For LiVBrN (P-6m2), the volume per atom is to be brought to 12.018 Å³, within 0.040 Å³, by choice of pressure. Each run is a calculation with PBE+D3(BJ) in VASP. Only the following settings are available for calculation: 0, 2, 4 and 6 GPa.

A first calculation at 0 GPa returns 12.396 Å³.

The last result is too high, and pressure lowers the volume per atom. Accordingly, 2 GPa is tried next. It yields 12.046 Å³. The result lies within the tolerance, and the search stops here, after two runs.